Finding a crystal with a given band gap among crystals that contain gallium

The target is a band gap of 3.410 eV, with a tolerance of 0.100 eV, and the candidates are 9 crystals that contain gallium. Their band gap is calculated one by one with HSE06+D3(BJ) in the unnamed plane-wave code.

Earlier calculations give the volume per atom for each candidate, as shown in the following table.

| candidate | volume per atom (Å³) |
|---|---|
| GaSe (C2/m) | 23.56 |
| GaInO3 (Cmc2_1) | 12.19 |
| Ga4SeS3 (Cm) | 21.50 |
| Ga4Se3S (Cm) | 22.87 |
| AlGaO3 (Cmc2_1) | 9.68 |
| AlGa2InO6 (Cm) | 10.80 |
| Ga2SeS (Cm) | 22.20 |
| Ga2Se2S3 (C2/m) | 21.55 |
| GaSe (R3m) | 23.56 |

For crystals that contain gallium, it is known from earlier results that the volume per atom and the band gap mostly move in opposite directions: those with a larger volume per atom tend to have a smaller band gap. This served as a guide in choosing. The search begins with Ga2SeS, for which the calculation gives 1.900 eV. The value falls short of the target, and the search therefore moves to a smaller volume per atom. For GaInO3, with a volume per atom of 12.19 Å³, the result is 3.399 eV. The result agrees with the target of 3.410 eV within the tolerance, and the search among the crystals ends here.